Which of 15 crystals of space group P-3m1 has a band gap of 4.666 eV, within 0.200 eV? The band gap is calculated with HSE06 in VASP, one candidate at a time. The crystal structures were relaxed beforehand with PBEsol.

Each candidate's mean atomic mass is already available, as the table shows.

| candidate | mean atomic mass (u) |
|---|---|
| Ba3HfTi2O9 | 55.3 |
| Zn2SnS3 | 57.6 |
| Sn3Se2S | 91.0 |
| Rb4TiPtF12 | 45.2 |
| CaHg2Sb2 | 137.0 |
| ScAlN2 | 25.0 |
| Cd5HgSe6 | 103.0 |
| HgPb2Te3 | 166.3 |
| Rb4VGaF12 | 38.4 |
| CaMn2Bi2 | 113.6 |
| Rb2Al2Sb2O7 | 44.6 |
| ScAl3O6 | 22.2 |
| YInN2 | 57.9 |
| SnPb2Te2S | 136.7 |
| Ba2NiPtSe6 | 100.2 |

For crystals of space group P-3m1, earlier results show that mean atomic mass and band gap mostly move in opposite directions: a higher mean atomic mass usually means a smaller band gap. The choice follows from this.

1. We begin with CaHg2Sb2. Its band gap comes out as 0.000 eV.
2. The value falls short of the target, which points to a crystal with a lower mean atomic mass. Rb2Al2Sb2O7 has 44.6 u, and its calculation gives 4.624 eV.

No further crystals need to be checked, since this one is within the tolerance of the target.